### Density of states near the Fermi level of ScTaC2 (Pmmn) as a function of share of C replaced by B

Calculations with r2SCAN in VASP 6.6.1 are used to identify the share of C replaced by B that brings the density of states near the Fermi level of ScTaC2 (Pmmn) to 0.176 states/eV per atom, within 0.006 states/eV per atom. For this purpose, computations are limited to the values 0, 6.25, 12.5 and 25 %.

The search begins at 25 %, where the result is 0.264 states/eV per atom.

At the limit of the range the value obtained was higher than required. The search therefore moves inward to 6.25 %, for which the calculation gives 0.176 states/eV per atom. With this result the target of 0.176 states/eV per atom is met within the tolerance, and the search is complete.